The target is a Fermi velocity of 5.51 ×10⁵ m/s, within 0.20 ×10⁵ m/s, among 11 elemental crystals. Each candidate is calculated in turn with r2SCAN-L, using VASP 6.6.1. The table lists the mean nearest-neighbour distance for each candidate, known from earlier calculations.

| candidate | mean nearest-neighbour distance (Å) |
|---|---|
| Li (R-3m) | 2.9950 |
| Ti (hcp) | 2.8740 |
| Ru (Fmm2) | 2.6047 |
| Ir (fcc) | 2.7396 |
| Ru (fcc) | 2.6940 |
| Ru (hcp) | 2.6611 |
| Li (fcc) | 3.0035 |
| Ru (bcc) | 2.6435 |
| Rh (bcc) | 2.6617 |
| Ag (bcc) | 2.8518 |
| Ir (P4_2/mnm) | 2.6780 |

For elemental crystals, earlier results show that the Fermi velocity is mostly higher where the mean nearest-neighbour distance is larger. This rule guides which candidate comes next. A first calculation, for Ru (hcp), yields 6.64 ×10⁵ m/s. Too high a value calls for a smaller mean nearest-neighbour distance. The candidate Ru (Fmm2), with 2.6047 Å, is calculated next and gives 5.55 ×10⁵ m/s. This crystal matches the target of 5.51 ×10⁵ m/s and is the one that was looked for. The search ends after two runs.